Among 12 crystals of four elements, we look for an effective electron mass of 1.1 mₑ. Anything within 0.1 mₑ will do. The effective electron mass comes from revPBE calculations in GPAW, done for one candidate after another. Before these calculations, each structure was relaxed with PBEsol.

Each candidate's band gap is known from earlier calculations. The table lists them.

| candidate | band gap (eV) |
|---|---|
| Mg2ZrHfO6 (P4/mmm) | 0.90 |
| Ba2WTeO8 (I-4) | 3.16 |
| ScAl6GaN8 (F-43m) | 3.42 |
| AlGaSbP (P222_1) | 0.51 |
| Sr2ScNbO6 (Amm2) | 1.63 |
| Rb2LiBiCl6 (P4/mmm) | 1.58 |
| Sc2AlBiO6 (R3) | 2.59 |
| MgZn2HgS4 (P3m1) | 1.22 |
| Zn2Cd4Te5Se (Pmm2) | 0.88 |
| Li3AgH8N4 (I-4) | 1.98 |
| HfSi4GeN8 (Pm) | 2.87 |
| Ga6SbAsP4 (Pm) | 0.61 |

For crystals of four elements, past results show a trend. When the band gap is larger, the effective electron mass is mostly larger as well. We let this guide the search. Candidate one is Ga6SbAsP4, with a result of 0.1 mₑ. Since the value is too low, a crystal with a larger band gap is chosen next. This is Ba2WTeO8, with 3.16 eV, and it gives 1.1 mₑ. This crystal meets the target, 1.1 mₑ, and we stop after two runs.